**NiPtS2 (Pmmm): determination of the biaxial strain in the (001) plane that yields a specified volume per atom**

At which biaxial strain in the (001) plane does NiPtS2 (Pmmm) attain a volume per atom of 16.87 Å³, within 0.06 Å³? The question was addressed by a series of SevenNet-l3i5 calculations in SevenNet 0.13.0. Calculations are available only at -3, -1.5, 0, +1.5 and +3 %.

The first setting tested was 0 %, giving 17.46 Å³.

Because stretching a crystal usually gives it more volume, a result that is too high indicates on which side the next setting lies. -1.5 % was therefore run, giving 17.15 Å³.

From a straight line through the last two points, the target is expected at approximately -2.9 %, so the nearest available setting, -3 %, was used next, giving 16.84 Å³.

With this result inside the tolerance, the search was concluded after three runs.